**Determination of the biaxial strain in the (001) plane that sets the volume per atom of HfGeO4 (Cmmm)**

For HfGeO4 (Cmmm), the biaxial strain in the (001) plane is varied until the volume per atom equals 11.36 Å³ within 0.02 Å³. Each run uses r2SCAN in VASP 6.6.1. Runs are possible only at the following settings: 0, +1, +2 and +3 %.

At 0 %, the first calculation yields 10.90 Å³. The current value is too low. Since stretching a crystal usually gives it more volume, the next run moves to +1 %, which gives 11.05 Å³. Fitting a straight line to the last two results puts the target near +3.1 %. The run is made at +3 %, the nearest available setting, and gives 11.37 Å³. This is within the tolerance of the target, and the search stops after three runs.

The table that follows summarizes every run, in the order in which it was made.

| strain (%) | volume per atom (Å³) |
|---|---|
| 0 | 10.90 |
| 1 | 11.05 |
| 3 | 11.37 |